This section finds the share of Ni replaced by Pt at which the density of FeCoNi2 (P4mm) comes to 10.5 g/cm³, within 0.3 g/cm³, using calculations with PET-OMat-S in UPET. Calculations are available only at 0, 25, 50, 75 and 100 %.

The search begins at 100 %, which gives 15.4 g/cm³. At the first setting, which lies at the edge of the range, the value was too high. The search continues on the only side left, with 75 %, and the result is 13.9 g/cm³.

The last two runs, joined by a straight line, point to about 18 %. The nearest setting on offer is 25 %. It gives 10.6 g/cm³. That is close enough to the target of 10.5 g/cm³, and the search stops here.